### A crystal with a given density of states near the Fermi level among films that contain zirconium

Goal: a density of states near the Fermi level of 1.095 states/eV per atom, within 0.030 states/eV per atom, among 15 films that contain zirconium. Candidates are calculated singly with PBEsol in VASP 6.6.1.

Before the search, the mean nearest-neighbour distance of each candidate is known from previous calculations, as listed below.

```
candidate         crystal structure                     film  mean nearest-neighbour distance (Å)
SrZrPI(11-20)                   R3m                    4.0 Å                               2.7081
ZrFe2Si2(100)                I4/mmm                    3.8 Å                               2.3531
ZrRu2(10-10)               P6_3/mmc                    8.9 Å                               2.6390
ZrHf2Si3(100)                     –  10 Å, Zr at the surface                               2.5438
Zr2TaC2N(001)                I4/mmm                   13.7 Å                               2.1892
ZrPt(001)                      Cmcm                   12.8 Å                               2.7057
ZrC(001)                  rock salt                   11.7 Å                               2.2900
RbZrFeAs2(100)                I-4m2                    4.2 Å                               2.6328
ZrAs(11-20)                P6_3/mmc                    9.5 Å                               2.6141
Zr2Hf2C3N(11-20)               R-3m                    4.9 Å                               2.2338
ZrHfTi2N4(100)               I4/mmm                    4.4 Å                               2.1098
ZrTaN(100)                        –   8 Å, Zr at the surface                               2.1153
ZrTe(010)                      Pnma                    3.7 Å                               2.8788
Zr2NiPt(010)                   Amm2                    5.1 Å                               2.6374
ZrHfNi2(010)                      –  10 Å, Hf at the surface                               2.5979
```

The choice of candidate rests on a trend from earlier results for films that contain zirconium. Those with a larger mean nearest-neighbour distance mostly show a higher density of states near the Fermi level.

1. First comes RbZrFeAs2(100), whose density of states near the Fermi level is 0.469 states/eV per atom.
2. This is too low, so the next candidate has a larger mean nearest-neighbour distance: ZrTe(010), at 2.8788 Å. It gives 1.097 states/eV per atom.

Its value matches the target of 1.095 states/eV per atom within the tolerance, so this is the crystal we were looking for.